Our question concerns Ti2V2PdSi3 (Pm): for which strain along [001] under uniaxial stress is its volume per atom equal to 14.60 Å³, within a tolerance of 0.01 Å³? We answer it by calculation, using MACE with MACE-MPA-0. Only the settings -1, 0, +1 and +2 % are available for the calculations.

Our starting point is 0 %, which gives 14.65 Å³. Our result is too high, and we use what is known to decide the next step. As stretching a crystal usually gives it more volume, the appropriate setting is -1 %. With it we obtain 14.60 Å³. The result meets the target of 14.60 Å³ within the tolerance, and no further runs are needed.